The question here is which of 11 crystals that contain gallium has a band gap of 0.411 eV, within 0.060 eV. The band gap is calculated one candidate at a time with MS2 in GPAW.

The following table lists the mean nearest-neighbour distance of each candidate, taken from earlier calculations.

| candidate | structure | mean nearest-neighbour distance (Å) |
|---|---|---|
| GaIn2As2P | Imm2 | 2.52 |
| Al2GaSbP2 | P3m1 | 2.42 |
| GaAs | zinc blende | 2.46 |
| LiGa2Pd | Heusler | 2.63 |
| GaAl3As4 | P-43m | 2.46 |
| Al2GaAsP2 | Imm2 | 2.38 |
| AlGa2Sb2As | Cm | 2.55 |
| Li2GaPt | F-43m | 2.60 |
| GaAlN2 | P4/mmm | 2.08 |
| GaB3P4 | P-43m | 2.05 |
| LiGa2Ru | Heusler | 2.60 |

The choice of candidates is guided by earlier results for crystals that contain gallium, in which a larger mean nearest-neighbour distance mostly came with a smaller band gap.

For Al2GaSbP2, the first crystal calculated, the result is 0.482 eV. To bring the value down, we go to a larger mean nearest-neighbour distance. The candidate GaAl3As4, at 2.46 Å, gives 1.538 eV. The step to GaAl3As4 increased the distance to the target. Clearly the mean nearest-neighbour distance does not account for everything, so we continue. To bring the value down, we go to a larger mean nearest-neighbour distance. The candidate LiGa2Pd, at 2.63 Å, gives 0.000 eV. That is below the target, so we choose GaIn2As2P, whose mean nearest-neighbour distance of 2.52 Å is smaller. It gives 0.415 eV. Since this is within the tolerance of the target, no further crystals need to be examined.